## Tuning the mean nearest-neighbour distance of Al3GaSb2As2 (Cmm2) by biaxial strain in the (001) plane

I want to find the biaxial strain in the (001) plane at which Al3GaSb2As2 (Cmm2) has a mean nearest-neighbour distance of 2.5468 Å, within 0.0020 Å. For this, I run PET-OMAD-S calculations in UPET. My calculations are restricted to the settings 0, +1.2, +2.4 and +3.6 %, so I cannot evaluate any value in between.

Run 1 is at 0 %. It gives 2.5266 Å. So far the value is too low. It is known that stretching a crystal usually moves its atoms apart. I therefore choose +1.2 % as the next setting and obtain 2.5375 Å. I estimate the target at about +2.2 % with a straight line through the previous two runs. Running at +2.4 %, the nearest setting, I obtain 2.5479 Å. This is within the tolerance, so I stop here.